Our task concerns Pt3Ru5 (Pmm2). We look for the strain along [100] under uniaxial stress at which its transverse strain is 0.56 %, within 0.06 %. The calculations use PBE and run in the unnamed code. Only the following settings can be chosen for a run: -2, -1, +1 and +2 %.

We begin at -1 %. The first run gives 0.28 %. The current value is too low. Here the physics helps, since a crystal that is stretched in one direction usually shrinks across it. The next setting is therefore -2 %. It gives 0.57 %. We have hit the target within the tolerance. The search is over.